Finding the biaxial strain in the (11-20) plane that gives In2AsN (R3m) a wanted volume per atom

Question: at what biaxial strain in the (11-20) plane is the volume per atom of In2AsN (R3m) equal to 22.17 Å³, within 0.07 Å³? Method: PET-MAD-S 1.6 calculations with UPET. The choice is limited to -3, -1.5, 0, +1.5 and +3 %, the only settings at which runs can be made.

The search begins at 0 %, which gives 21.45 Å³. The current value is too low. Since stretching a crystal usually gives it more volume, we choose +1.5 %, and the result is 21.83 Å³.

A straight line through the last two runs reaches the target at about +2.8 %. The nearest available setting is +3 %, which gives 22.20 Å³. That is close enough to 22.17 Å³, so we stop.